### Selecting from crystals that contain selenium by minimum direct gap

The aim is to find, among 10 crystals that contain selenium, a crystal whose minimum direct gap is 1.1 eV within 0.1 eV. Each candidate is calculated in turn with rSCAN in VASP 6.6.1. The crystal structures were relaxed beforehand with PBEsol. Each candidate comes with a known mean atomic mass:

```
candidate,mean atomic mass (u)
Be2Cd4Se3S3 (P3m1),67
Zn2HgTe2Se (P3m1),111
Pt4Te3SeS4 (R3m),114
Cd7Se2S5 (R3m),79
InTlTeSe (Ima2),131
Sn2PbTe2Se (P3m1),130
MgZn4Se2S3 (R3m),54
Ge4SnTe3Se2 (Cm),95
Ta3NbSe16I2 (F222),98
Hf4SeS7 (R3m),85
```

The choice rests on earlier results for crystals that contain selenium, in which a higher mean atomic mass mostly comes with a smaller minimum direct gap.

The search starts with Ta3NbSe16I2, which gives 0.3 eV. That is too low, so a crystal with a lower mean atomic mass comes next: Be2Cd4Se3S3, with 67 u. It gives 1.5 eV. A straight line through the last two results puts the target at a mean atomic mass of about 77 u. Of those left, Cd7Se2S5 comes nearest (79 u), and it gives 1.1 eV. The answer is Cd7Se2S5, with 1.1 eV, after three runs.